Which of the crystals of four elements has the wanted formation energy

Here, 11 crystals of four elements are candidates, and the task is to find one whose formation energy is -1.74 eV/atom, within 0.10 eV/atom. Formation energy is calculated for each in turn with PBE in SIESTA. Below, the known mean atomic mass is given for each candidate.

| candidate | mean atomic mass (u) |
|---|---|
| Nb2AlCoS2 (Pm) | 55.97 |
| Ba2NbRuO6 (Fm-3m) | 56.46 |
| TiNb2VO8 (C222) | 34.38 |
| Nb12AlAgPt2 (P2/m) | 102.49 |
| Al2GaInN4 (P-42m) | 36.82 |
| SrCaTi2O6 (Fm-3m) | 31.94 |
| CoNi2IrSi4 (Pm) | 60.11 |
| CoPtSeS (P-6m2) | 91.26 |
| Mn2CoPdSb2 (R3m) | 86.46 |
| RbKNb2O6 (Amm2) | 40.64 |
| ZrTaNbGa9 (Cm) | 82.72 |

In earlier results for crystals of four elements, crystals with a higher mean atomic mass mostly show a higher formation energy, and the candidates are chosen accordingly. First, ZrTaNbGa9 is calculated, giving -0.31 eV/atom. Nb2AlCoS2 follows, as its mean atomic mass of 55.97 u is lower and the last result was too high. The result is -0.68 eV/atom. Too high. Next comes TiNb2VO8, whose mean atomic mass is lower at 34.38 u, and it gives -2.77 eV/atom. From a linear estimate through the last two results, the target lies near a mean atomic mass of 45.02 u. The closest remaining candidate is RbKNb2O6, at 40.64 u, giving -2.58 eV/atom. After four runs, no crystal matching the target of -1.74 eV/atom was found. The results and the search rule place the required mean atomic mass between 40.64 u and 55.97 u. No remaining candidate lies in this interval. Closest so far: RbKNb2O6, with -2.58 eV/atom.